## Which of the crystals that contain selenium has the wanted density: work so far

Among 11 crystals that contain selenium, we want one with a density of 5.139 g/cm³, accepting a deviation of up to 0.090 g/cm³. The candidates are run one by one with SevenNet-0+D3(BJ) in SevenNet.

The mean atomic mass is already known for each candidate and is listed in the table below.

```
candidate,mean atomic mass (u)
SnSe2 (CdI2 type),92.2
Ga4Te2SeS (P3m1),80.6
BiSbTe2Se (R3m),133.0
BiSe2 (C2/m),122.3
Ga2In2TeSe3 (P3m1),91.7
AlSe (C2/m),53.0
ZnCd3SeS3 (P1),72.2
PrBiSe2Cl2 (P4mm),96.5
AlGa2Tl3TeSe5 (Cm),108.5
Ga3InSe4 (Cm),80.0
Cd3HgSe4 (Cm),106.7
```

Within crystals that contain selenium, earlier results link a higher mean atomic mass to a higher density in most cases. This relation shapes the choice of candidates.

The first candidate is AlSe, and its density comes out as 3.520 g/cm³. Too low. We therefore moved to a higher mean atomic mass and took Ga4Te2SeS, with 80.6 u. It yields 5.113 g/cm³. This is within the tolerance, so this crystal is the one sought.